## Mg3Sb2 (P-3m1) and its volume per atom: a scan of isotropic strain

The volume per atom of Mg3Sb2 (P-3m1) is calculated at several values of isotropic strain with PBE in the unnamed code, until it reaches 28.29 Å³ to within 0.20 Å³. The settings open to calculation are limited to 0, +0.65, +2.12 and +5.68 %.

A first run at 0 % yields 26.60 Å³.
At this stage the result is too low. It is known that a stretched lattice has more volume per atom, so the search moved to +2.12 %, which gave 28.33 Å³.
This meets the target within the tolerance, so the search is complete after two runs.